At which biaxial strain in the (001) plane does the minimum direct gap of GaInP2 (P-4m2) reach 0.82 eV? A deviation of 0.01 eV is allowed. The runs use PBEsol in VASP. The settings at which a calculation may be performed are restricted to -2, -1, 0, +1 and +2 %.

The search begins at 0 %. There the value is 0.91 eV. Too high so far. One point cannot show the trend. The next run is at +1 %, and it gives 0.87 eV. The last two runs give a straight line. That line hits the target at roughly +2.2 %. So the next run is at +2 %. It yields 0.82 eV. The value is close enough to the target. No further runs are needed.

Below is a summary of all runs. They follow the order in which they were carried out.

| strain (%) | minimum direct gap (eV) |
|---|---|
| 0 | 0.91 |
| 1 | 0.87 |
| 2 | 0.82 |